This section reports on a search for the strain along [010] under uniaxial stress at which HfO2 (Pnma) attains a minimum direct gap of 3.936 eV, with a tolerance of 0.020 eV. All runs use rMGGAC in VASP 6.6.1. Before the present calculations, r2SCAN had been used to relax the crystal structures. The runs are restricted to -3, -2, -1 and 0 %, and no other settings are available.

The initial run was made at 0 % and produced 4.045 eV. The first run used the setting at one end of the range, and its value came out too high. That leaves only the settings on one side, so -2 % is tried next. It gives 3.808 eV.

On a straight-line estimate through the last two results, the target lies at about -0.9 %. The next run was therefore made at -1 %, the nearest possible setting, and gave 3.926 eV. The result is within the tolerance, so no further runs are required.